Finding the share of Si replaced by Ge that sets the density of Si (Ia-3)

We seek the share of Si replaced by Ge that brings the density of Si (Ia-3) to 5.6 g/cm³. The tolerance is 0.2 g/cm³. Calculations use PBE in VASP. Calculations are available only at 0, 25, 50, 75 and 100 %.

We start at 25 %. This gives 3.4 g/cm³. This falls short of the target. A single run gives no direction. At 50 %, the result is 4.2 g/cm³. A linear estimate from the last two runs gives about 94 %. We run at 100 %, the closest setting, and obtain 5.5 g/cm³. The tolerance is met, and the search ends here.